For 12 crystals that contain hafnium, the volume per atom is computed one by one with LDA using SIESTA 5.4.2, until a value of 25.47 Å³ within 0.20 Å³ is found.

For each candidate, the mean atomic mass is available in advance, as shown below.

| candidate | structure | mean atomic mass (u) |
|---|---|---|
| HfIn2Cu2SnO8 | Imm2 | 55.9 |
| Hf3AlC | Pm-3m | 114.9 |
| ZrHf3O8 | P-42m | 62.9 |
| ZrHf2Pb3O9 | P4/mmm | 80.9 |
| ZrHfCN | R3m | 73.9 |
| HfTeSe | C2/m | 128.4 |
| HfGeSn2N4 | Cm | 68.1 |
| HfWC2 | R-3m | 96.6 |
| HfMoSi | P3m1 | 100.8 |
| HfTiC2 | P4/mmm | 62.6 |
| ZrHfC | R3m | 93.9 |
| Hf2Nb2MoC5 | R-3m | 69.9 |

The choice is guided by earlier results for crystals that contain hafnium, in which the volume per atom is mostly larger where the mean atomic mass is higher.

The first candidate is Hf3AlC, and its volume per atom comes out as 16.85 Å³.

As the value lies below the target, HfTeSe is selected, having a higher mean atomic mass of 128.4 u. It gives 25.43 Å³.

The crystal looked for is thus identified, its result matching the target of 25.47 Å³.